In this example we have 8 crystals of space group I4/mmm and want to find one whose density of states near the Fermi level is 0.450 states/eV per atom, within 0.009 states/eV per atom. The density of states near the Fermi level is calculated for one candidate at a time, using PBE+D3 in CP2K. Before we start, it helps to look at what earlier calculations tell us. The following table gives the volume per atom for each candidate.

```
candidate  volume per atom (Å³)
Bi4Sb                     30.49
CsO2                      25.04
Al2Ga                     16.55
GaIn2                     24.01
CaN2                      12.81
BaAl4                     23.24
In                        26.70
Sn                        27.84
```

We can let earlier results guide the search. Among crystals of space group I4/mmm, those with a larger volume per atom have mostly also shown a higher density of states near the Fermi level. For Sn, the first candidate, the result is 0.524 states/eV per atom. The result is too high. Following our rule, we turn to In, which has a smaller volume per atom of 26.70 Å³, and obtain 0.452 states/eV per atom. With this result we have found the crystal we were after, and no further calculations are needed. In total, the search for 0.450 states/eV per atom took two runs.